This search looks for a crystal among 10 crystals that contain nitrogen whose band gap comes to 3.65 eV, to within 0.10 eV. Each is calculated in turn with r2SCAN+rVV10 in the unnamed code. Mean atomic mass, already available, per candidate:

```
candidate        mean atomic mass (u)
GdN (rock salt)                 85.63
CaZrN2 (R-3m)                   39.83
Ta2N (P-3m1)                   125.30
CrN (R-3m)                      33.00
LuN (rock salt)                 94.49
LiNO3 (R-3c)                    13.79
BN (Fmm2)                       12.41
TaN (rock salt)                 97.48
ZnSnN2 (Pna2_1)                 53.03
LaN (P6_3mc)                    76.46
```

Guide for the selection: in earlier results for crystals that contain nitrogen, mean atomic masses and band gaps mostly move in opposite directions.

Starting point LaN, result 1.40 eV.

Result too low. Next candidate LiNO3, mean atomic mass 13.79 u, lower than before. Result 3.67 eV.

Search closed. LiNO3 reaches 3.67 eV against a target of 3.65 eV.